# Finding the thickness of a film with (11-20) faces at which GaAlN2 (P3m1) reaches a given electron affinity

We want to find the thickness of a film with (11-20) faces that brings the electron affinity of GaAlN2 (P3m1) to 3.66 eV, with a tolerance of 0.02 eV, using PBEsol calculations in Quantum ESPRESSO 7.5. We are restricted to the settings 4.7, 6.3, 7.9 and 9.4 Å, and no other runs can be performed.

The first run, at 7.9 Å, gives 3.61 eV.

Because the value is too low and one point fixes no direction, we take a second point at 6.3 Å, where we find 3.65 eV. The result is within the tolerance of the target, so we stop here, having made two runs.